Searching among zinc vacancies for a chosen defect formation energy

Here the search runs over 12 zinc vacancies: the aim is a defect formation energy of 5.20 eV, within 0.20 eV, and each candidate is calculated on its own with PBEsol in VASP. The table that follows sets out the outward shift of the neighbours for each candidate, taken from earlier calculations.

| candidate | crystal structure | defect | mean outward shift of neighbours (Å) |
|---|---|---|---|
| HfZn2GeO6 | R3 | Zn vacancy (site 2 of 2), cell of 39 atoms | 0.16 |
| Zn3SeS2 | R3m | Zn vacancy (site 1 of 6), cell of 35 atoms | −0.08 |
| MgZn2CdS4 | P3m1 | Zn vacancy (site 1 of 2), cell of 31 atoms | 0.02 |
| Mg3ZnO4 | Cmmm | Zn vacancy, cell of 31 atoms | 0.11 |
| MgZnSe2 | P3m1 | Zn vacancy, −0.8% biaxial strain in the (0001) plane, cell of 35 atoms | −0.06 |
| TiZn3 | Cu3Au type | Zn vacancy, cell of 31 atoms | −0.01 |
| ZnTl2GeSe4 | I-42m | Zn vacancy, cell of 31 atoms | 0.23 |
| Zn2CdHgS4 | P3m1 | Zn vacancy (site 1 of 2), +2.4% biaxial strain in the (0001) plane, cell of 31 atoms | 0.01 |
| ZnCdO2 | P3m1 | Zn vacancy (site 1 of 2), cell of 31 atoms | 0.20 |
| CaMgZnO3 | P3m1 | Zn vacancy, cell of 23 atoms | 0.27 |
| ZnCdSnO4 | Imma | Zn vacancy, cell of 27 atoms | 0.14 |
| Mn2ZnTe3 | P-3m1 | Zn vacancy, cell of 23 atoms | 0.04 |

The choice is guided by what earlier results show for zinc vacancies: those with a larger outward shift of the neighbours mostly also have a higher defect formation energy.

For the Zn vacancy in MgZn2CdS4, the first crystal calculated, the defect formation energy is 4.17 eV.

To bring the value up, the next choice has a larger outward shift of the neighbours: the Zn vacancy in Mg3ZnO4, at 0.11 Å, giving 5.28 eV.

This crystal is the one the search set out to find.